### Tuning the lattice parameter a of CdAu3Pb (P3m1) by share of Pb replaced by Sn

Target: a lattice parameter a of 4.6034 Å for CdAu3Pb (P3m1), within 0.0020 Å. Parameter: share of Pb replaced by Sn. Method: PBEsol in VASP 6.6.1. Permitted settings for the runs: 0, 33.3, 66.7 and 100 %.

At 0 %, the calculated value is 4.6127 Å.

Because the first run was made at an end setting and gave a value above the target, the search can continue on one side only. The next run uses 66.7 % and gives 4.5920 Å.

A straight line through the last two runs reaches the target at about 30 %. The nearest available setting is 33.3 %, which gives 4.6047 Å.

This meets the target of 4.6034 Å within the tolerance, and the search stops here.